The biaxial strain in the (110) plane at which the volume per atom of FeGe2 (I4/mcm) reaches 13.426 Å³, within 0.040 Å³, was sought by calculations at the PBEsol level with GPAW. The accessible settings are restricted to -2, -1, 0, +1 and +2 %, and no runs are possible at any other value.

At +2 %, a value of 14.213 Å³ was obtained in the first run. A value that is too high has been obtained up to this point. Since stretching a crystal usually gives it more volume, the setting +1 % is selected next, and the result is 14.013 Å³. A linear estimate from the two most recent runs gives about -1.9 %. Since -2 % is the nearest available setting, it was used. The result was 13.415 Å³. The tolerance is met, and the search is concluded with three runs in total.